Finding the biaxial strain in the (001) plane that gives SiSn (rock salt) the Fermi velocity we want

We want the biaxial strain in the (001) plane at which the Fermi velocity of SiSn (rock salt) reaches 12.649 ×10⁵ m/s, within 0.002 ×10⁵ m/s, and we find it with PBE calculations in VASP. The settings we can actually compute are -1.5, -0.75, 0, +0.75 and +1.5 %, and that is the full list.

Running first at 0 %, we get 12.642 ×10⁵ m/s. We're below the target, but with a single run we can't tell which direction helps. So we run at -1.5 % and get 12.656 ×10⁵ m/s. We take a linear estimate through the last two runs: about -0.75 %. The nearest available setting, -0.75 %, gives 12.648 ×10⁵ m/s. This one lands close enough to 12.649 ×10⁵ m/s, inside the tolerance, and the search ends.